Which of 11 crystals of space group R3m has a minimum optical phonon frequency of 49 cm⁻¹, within 6 cm⁻¹? I calculate the minimum optical phonon frequency with PBE+D3(BJ) in VASP 6.6.1, one candidate at a time.

The table shows the mean nearest-neighbour distance of the candidates, taken from earlier calculations.

| candidate | mean nearest-neighbour distance (Å) |
|---|---|
| ZnSiN2 | 1.779 |
| Bi2Sb2Te3S3 | 2.860 |
| BiPTe2S | 2.813 |
| ScInTeSe2 | 2.751 |
| SbAsSe3 | 2.736 |
| InTe | 2.825 |
| AgBiPI | 2.814 |
| ZrHfI2N2 | 2.449 |
| Bi2TeSeS | 2.896 |
| GaSbTeSe2 | 2.762 |
| WS2 | 2.407 |

Within crystals of space group R3m, the earlier data show that a larger mean nearest-neighbour distance usually means a lower minimum optical phonon frequency. This guides which crystal I look at next.

The first candidate is BiPTe2S. Its minimum optical phonon frequency comes out as 26 cm⁻¹. To bring the value up, I go to a crystal with a smaller mean nearest-neighbour distance: SbAsSe3 (2.736 Å). It gives 57 cm⁻¹. The linear estimate from the last two results is a mean nearest-neighbour distance of about 2.756 Å. Among the remaining crystals, ScInTeSe2 with 2.751 Å is nearest, and its result is 27 cm⁻¹. If the results so far and the search rule are right, the wanted crystal has a mean nearest-neighbour distance between 2.736 Å and 2.751 Å. I find no untried candidate in that range, so I end the search here. The closest I got was SbAsSe3, at 57 cm⁻¹, against a target of 49 cm⁻¹.